Here the pressure is varied until the calculated volume per atom of ZrMo2 (cubic Laves) lies within 0.040 Å³ of 17.810 Å³. All runs use r2SCAN in the unnamed plane-wave code. Runs are possible only at the following settings: 0, 2.5, 5 and 10 GPa.

The initial run is made at 0 GPa and returns 18.230 Å³.

It is known that pressure lowers the volume per atom. With the value so far too high, the workflow continues on the side this indicates and calculates 5 GPa, which yields 17.794 Å³. The value is close enough to the target, and the workflow ends the search at this point.